### Screening crystals that contain silver for a target c-axis phonon-limited resistivity at 300 K

Target: a c-axis phonon-limited resistivity at 300 K of 103 μΩ cm, within 4 μΩ cm, among 12 crystals that contain silver. Each candidate is calculated separately with r2SCAN in the unnamed plane-wave code.

Earlier calculations give the Fermi velocity of every candidate, listed below.

```
candidate,structure,mean Fermi velocity (×10⁵ m/s)
InAg2Au,P3m1,11.530
AgPd,WC type,6.894
TiAlAg2,P4mm,4.301
LiAg,WC type,10.560
AgPt2,I4/mmm,3.518
TaAlCuAg,P4mm,6.685
Ag3Au,I4/mmm,13.293
Al3Ag,P-3m1,11.036
AgAu3,P-3m1,13.426
TiAg,P-3m1,2.343
SrAgO2,P4/mmm,8.434
AgAu3,I4/mmm,12.863
```

Guide for the choice: in earlier results for crystals that contain silver, those with a higher Fermi velocity mostly have a lower c-axis phonon-limited resistivity at 300 K.

The first run is for Ag3Au: 2 μΩ cm. That's too low, so next is a crystal with a lower Fermi velocity: LiAg, at 10.560 ×10⁵ m/s. It gives 8 μΩ cm. Too low. Going to a lower Fermi velocity, I picked AgPd (6.894 ×10⁵ m/s), which gives 3 μΩ cm. Against the rule of thumb, AgPd moved away from the target. Fermi velocity is a guide, not the whole story. Next, TiAlAg2 was chosen for its lower Fermi velocity of 4.301 ×10⁵ m/s, since the previous value was too low. It yields 19 μΩ cm. That's too low, so next is a crystal with a lower Fermi velocity: TiAg, at 2.343 ×10⁵ m/s. It gives 101 μΩ cm. That matches the target of 103 μΩ cm, and the search is done after five runs.